Which biaxial strain in the (001) plane brings Mg5ZnO6 (C2/m) to the desired strain normal to the plane

The question was at which biaxial strain in the (001) plane the strain normal to the plane of Mg5ZnO6 (C2/m) comes to -0.39 %, within 0.09 %. I answered it by calculations with PBE in VASP 6.6.1. The calculations can only be carried out at -2, -1, +1 and +2 %, so the answer is limited to these settings.

A first run at -1 % gave a value of 0.49 %.

It is known that a crystal that is stretched in a plane usually gets thinner across it. As the value was too high, the next run used +1 %, and the result was -0.45 %.

At +1 % the value of -0.45 % meets the target of -0.39 %, and the search was complete after two runs.

Between the runs, exactly -0.39 % would lie at about +0.87 %, by interpolation.